# Screening crystals that contain niobium for a chosen elastic constant C12

The task is to find which of 14 crystals that contain niobium reaches an elastic constant C12 of 50.55 GPa ±8.00 GPa. Candidates are run one by one with PET-OMat-S in UPET.

Here are the candidates with their volume per atom, taken from earlier calculations:

```
candidate    structure  volume per atom (Å³)
TaNbP2             P-6                18.215
TiNb2C        P6_3/mmc                15.379
NaNbSe2       P6_3/mmc                20.937
Hf2TaNbCN3        P4mm                11.478
Hf2TiNb2C5        I4mm                11.636
K2NbBiO6        P4/mmm                14.449
TiTa2Nb2N5        R-3m                10.693
NbCo6Mo          P-6m2                11.756
NbGe2B            P3m1                17.449
NbCo3       Cu3Au type                12.102
NbCo4W           F-43m                12.328
Li3NbS4          P-43m                28.198
NbCr4C5           R-3m                 9.096
Nb2N3            P-3m1                10.682
```

For crystals that contain niobium, previous calculations show volume per atom and elastic constant C12 mostly moving in opposite directions: a larger volume per atom, a lower elastic constant C12. The choice follows from that.

I started with Nb2N3. Its elastic constant C12 comes out as 192.41 GPa. Too high. A larger volume per atom should help, so TaNbP2 (18.215 Å³) comes next and yields 146.96 GPa. Above the target. A larger volume per atom is tried with Li3NbS4 (28.198 Å³), which gives 1.83 GPa. As the value fell short of the target, NaNbSe2, whose volume per atom is smaller at 20.937 Å³, was calculated next and gave 54.27 GPa. It matches 50.55 GPa, which ends the search after four runs.